Finding the shear strain between [110] and [001] that gives Si (diamond) a target minimum direct gap

At which shear strain between [110] and [001] does the minimum direct gap of Si (diamond) reach 2.25 eV, within 0.02 eV? You answer this with PBEsol calculations in Quantum ESPRESSO 7.5. For this task, you pick your runs from 0, +1.12, +2.25 and +3.38 % and from nothing else.

At 0 %, the first calculation yields 2.52 eV.

The first value is too high, and the setting behind it already lies at the edge of the range. The remaining candidates all lie on one side, and +2.25 % comes next. It yields 2.26 eV. That meets the target within the tolerance. The search ends here, after two runs.